This search concerns 16 crystals of space group R-3m, of which one with a Young's modulus within 7.0 GPa of 230.2 GPa is to be found. Each candidate is evaluated separately in UPET with PET-OMat-S. Values of volume per atom from earlier calculations are given for all candidates in the following table.

```
candidate	volume per atom (Å³)
ScTlTe2	32.194
Cu3Pt2	13.601
TiNbCo4	12.446
Ta6V7	15.760
YHg	28.101
CoAuSi4	15.278
Fe6CoPt	12.302
NiO	9.431
Li4GaBSb2	17.285
NbNiSi4	15.049
Co2Ni2Ag	12.317
Ni3Au	12.853
AuIrSe2	22.981
Ge5TeSe2S2	22.461
NbSnH4	9.131
AuPO2	13.366
```

In earlier results for crystals of space group R-3m, the volume per atom and the Young's modulus mostly move in opposite directions: a larger volume per atom goes with a lower Young's modulus. This trend is used in selecting the next candidate.

AuIrSe2 was calculated first and yielded 77.2 GPa. As the last result is too low, NiO, with a smaller volume per atom (9.431 Å³), was calculated next and gave 230.6 GPa. The value falls within the tolerance, so the search was stopped at this crystal.